## GaIn3Se3S (single layer): the mean nearest-neighbour distance as a function of the biaxial strain in its plane

At which biaxial strain in its plane does the mean nearest-neighbour distance of GaIn3Se3S (single layer) reach 2.523 Å, within 0.002 Å? Calculations with PBEsol in VASP are used to find out. The accessible settings are limited to -1.5, -0.75, 0, +0.75 and +1.5 %.

Starting at 0 %, the calculation returns 2.534 Å.

The current result is too high, and stretching a crystal usually moves its atoms apart. This points to -0.75 % as the next setting. The run there gives 2.526 Å.

The target has not yet been reached in this direction, so -1.5 %, further along, is tried next and gives 2.518 Å.

The target of 2.523 Å falls between the results of the neighbouring settings -1.5 % and -0.75 %. Both results lie outside the tolerance, so no setting is found. Of the two, -0.75 % comes closest, with 2.526 Å. Interpolating linearly gives about -1.03 %.